Among 14 crystals of space group P-3m1, we seek a crystal whose product of resistivity and mean free path equals 10.46 ×10⁻¹⁶ Ω m² to within 0.40 ×10⁻¹⁶ Ω m². Candidates are calculated one after the other with PBE, using VASP.

The volume per atom of each candidate is known from earlier calculations and is listed in the following table.

| candidate | volume per atom (Å³) |
|---|---|
| YGe2Pb2 | 28.97 |
| AlCo3 | 11.59 |
| Al2CuRu3 | 13.38 |
| Al3Pd2 | 16.26 |
| PdPt | 15.52 |
| Nb2VCN2 | 10.32 |
| FeCo3 | 11.07 |
| CdAg | 19.78 |
| Al3Pt2 | 16.29 |
| AuMo2 | 16.53 |
| Al3Ni2 | 13.88 |
| TiNb2CN2 | 10.58 |
| Al3Ni2Rh | 12.69 |
| YCd2Ge2 | 23.71 |

The selection relies on a trend found earlier for crystals of space group P-3m1: a larger volume per atom mostly accompanies a larger product of resistivity and mean free path. Starting with PdPt, one obtains 4.47 ×10⁻¹⁶ Ω m². This is too low, so a crystal with a larger volume per atom is taken next: YCd2Ge2, with a volume per atom of 23.71 Å³. It gives 16.93 ×10⁻¹⁶ Ω m². Joining the two most recent results by a straight line indicates a volume per atom of about 19.46 Å³. Among those left, CdAg (19.78 Å³) lies nearest and gives 10.41 ×10⁻¹⁶ Ω m². With this result the search among the crystals is complete, after three runs.